The aim was to find the share of Pb replaced by Sr that brings the volume per atom of PbO (P4/nmm) to 20.77 Å³, within a tolerance of 0.10 Å³, on the basis of rVV10 calculations carried out in the unnamed code. Runs can be carried out only at 0, 25, 50 and 75 %, with no intermediate settings.

At 50 %, the initial run returns 18.57 Å³. With the value below the target and only one point available, we added a run at 0 %, which yields 20.78 Å³. Since this is within the tolerance, the search is complete after two runs.